# K2NaAlF6 (Fm-3m): adjusting biaxial strain in the (111) plane to reach a given in-plane stress

At what biaxial strain in the (111) plane does K2NaAlF6 (Fm-3m) have an in-plane stress of −0.9 GPa, to within 0.2 GPa? I find out with calculations in the unnamed plane-wave code, using PBEsol. I can only run calculations at the following settings: -2, -1, +1 and +2 %.

Beginning with +1 %, I get 0.9 GPa.

So far the result is too high. It is known that more stretching needs more tensile stress. This points me to −2 %, and that run gives −2.0 GPa.

On a straight line through the last two runs the target lies at about −0.9 %, so I go to −1 %, the nearest setting on offer. It gives −1.0 GPa.

With this value inside the tolerance, the search is complete after three runs.